What pressure brings the density of Sr2HfSnO6 (P4/mmm) to 6.79 g/cm³, within 0.01 g/cm³? This was settled by calculations with PBE, using VASP 6.6.1. Runs can only be carried out at the following settings: 0, 1.5, 3 and 4.5 GPa.

At 0 GPa, the first run gave 6.72 g/cm³.

The run so far gave a value that is too low, and pressure raises the density. This points towards 3 GPa, which was run next and gave 6.85 g/cm³.

From a straight line through the last two runs, the target is expected at about 1.6 GPa. The closest available setting is 1.5 GPa, and it gave 6.79 g/cm³.

This agrees with the target of 6.79 g/cm³ within the tolerance. In total, three runs were made.